I ask at which share of Te replaced by Se the band gap of Te (P3_221) reaches 0.585 eV, within 0.030 eV, and answer this with mBJ calculations in VASP 6.6.1. Before these calculations, I relaxed the crystal structures with a different method, PBEsol. Calculations were feasible at 0, 16.7, 66.7, 83.3 and 100 % and at no other setting.

A first calculation at 100 % results in 0.784 eV. I began at an extreme of the setting range and obtained a value above the target. That left settings on one side only, and I continued with 83.3 %, which yielded 0.565 eV. This matches the target of 0.585 eV within the tolerance, so I stopped the search after two runs. By interpolation between the runs, a value of exactly 0.585 eV corresponds to roughly 84.8 %.